# Adjustment of pressure to meet a lattice parameter c specification for MgF2 (rutile)

To find the pressure that brings the lattice parameter c of MgF2 (rutile) to 3.0317 Å (within 0.0020 Å), a series of PBEsol calculations was run in Quantum ESPRESSO 7.5. Runs are available only at 0, 2, 4 and 6 GPa.

The first run, at 0 GPa, gives 3.0628 Å. So far the value is too high, and pressure usually shortens the lattice parameters. On that basis 2 GPa is next. Outcome: 3.0464 Å.

On a linear estimate the target lies at about 3.8 GPa. Running at the nearest available setting, 4 GPa, yields 3.0312 Å. That is within tolerance of the target, so the search stops here.

Run log, in chronological order:

| pressure (GPa) | c (Å) |
|---|---|
| 0 | 3.0628 |
| 2 | 3.0464 |
| 4 | 3.0312 |